At which biaxial strain in the (110) plane does the mean nearest-neighbour distance of CaO (rock salt) equal 2.3136 Å, within 0.0040 Å? HSE06 calculations in the unnamed plane-wave code are used to answer this. Runs are available at -3.6, -2.4, -1.2 and 0 % and at no intermediate or further settings.

A first run at 0 % results in 2.3991 Å.
So far the result is too high. From physics, stretching a crystal usually moves its atoms apart. Accordingly, -2.4 % was run next, and it gave 2.3415 Å.
A linear estimate from the last two results gives about -3.6 %. The closest setting that can be used is -3.6 %, and it gives 2.3127 Å.
This meets the target: at -3.6 %, the value is 2.3127 Å.